At which biaxial strain in the (010) plane does the in-plane stress of Ca2WMoO8 (C2) reach 1.31 GPa, within 0.10 GPa? Calculations with PBE in VASP answer this. Keep in mind that the crystal can be computed at -1, -0.5, +0.5 and +1 % only.

Starting at -0.5 %, we obtain -0.62 GPa. The value so far is too low. Since more stretching needs more tensile stress, the next setting to try is +0.5 %, which gives 0.62 GPa. A linear estimate based on the last two runs gives about +1.06 %. Running at the nearest setting, +1 %, yields 1.24 GPa. The result at +1 %, 1.24 GPa, lies close enough to 1.31 GPa. The search ends here.